I ask which of 12 films that contain phosphorus has an ionisation energy of 5.672 eV, within 0.020 eV, and calculate the ionisation energy for one candidate at a time with r2SCAN in VASP 6.6.1.

For each candidate, the table gives its mean nearest-neighbour distance from earlier calculations.

```
candidate       crystal structure    film  mean nearest-neighbour distance (Å)
Ga2SbP(11-20)                P3m1   8.1 Å                               2.4054
In4AsP3(010)                   Cm   8.4 Å                               2.5316
GaInSbP(11-20)               P3m1   4.2 Å                               2.4307
Al2PN(010)                     Cm   5.2 Å                               1.9509
ZnSiP2(110)                 I-42d   5.7 Å                               2.2249
AlIn2As2P(010)               Imm2  18.7 Å                               2.4877
CuPN2(110)                  I-42d   4.6 Å                               1.6724
AlSiP3(001)                  Pnma   6.1 Å                               2.2628
Ga2InAs2P(100)               Imm2   8.1 Å                               2.4053
GaInP2(11-20)                P3m1   6.0 Å                               2.3809
Al3As2P(100)                I-4m2   6.0 Å                               2.3914
BiPO4(001)                   Cmcm  10.8 Å                               1.6656
```

I choose candidates with the help of earlier results for films that contain phosphorus: in these, the mean nearest-neighbour distance and the ionisation energy mostly move in opposite directions, so a larger mean nearest-neighbour distance points to a lower ionisation energy.

I start with AlSiP3(001) and obtain 5.335 eV.

That is too low, so I turn to a crystal with a smaller mean nearest-neighbour distance: ZnSiP2(110), whose mean nearest-neighbour distance is 2.2249 Å. It gives 5.686 eV.

This crystal meets the target of 5.672 eV, so the search ends here.